**Which pressure brings Nb5CN4 (R-3m) to the target lattice parameter c?**

At which pressure does the lattice parameter c of Nb5CN4 (R-3m) come to 38.1411 Å, within 0.0200 Å? We answer this with r2SCAN calculations in VASP. The settings we can compute are limited to 0, 3, 6 and 9 GPa.

We start at 9 GPa, which gives 37.9214 Å. The value so far is too low. Since pressure usually shortens the lattice parameters, the next setting to try is 6 GPa, which gave 38.0309 Å. A straight line through the last two runs reaches the target at about 3.0 GPa. The nearest available setting is 3 GPa, which gives 38.1459 Å. This is close enough to the target of 38.1411 Å, and the search ends after three runs.